Exercise: setting the minimum direct gap of Si3GeO8 (Immm) by changing the biaxial strain in the (010) plane

We want to know at which biaxial strain in the (010) plane the minimum direct gap of Si3GeO8 (Immm) comes to 4.05 eV, allowing 0.09 eV either way. PBEsol calculations in VASP 6.6.1 will tell us. The available runs cover -1.5, 0, +1.5 and +3 %, and no other settings.

At 0 %, the first calculation gives 3.80 eV. Too low so far. Since one run says nothing about the direction, we add a run at +1.5 %. It gives 3.35 eV. Fitting a straight line through the last two runs gives about −0.8 % for the target. The next run is therefore at −1.5 %, the nearest available setting, and gives 4.26 eV. The target of 4.05 eV sits between the results for −1.5 % and 0 %, but no setting lies between these two, and neither result is within the tolerance. The closest is −1.5 %, with 4.26 eV. A straight line through both results hits the target at about −0.8 %.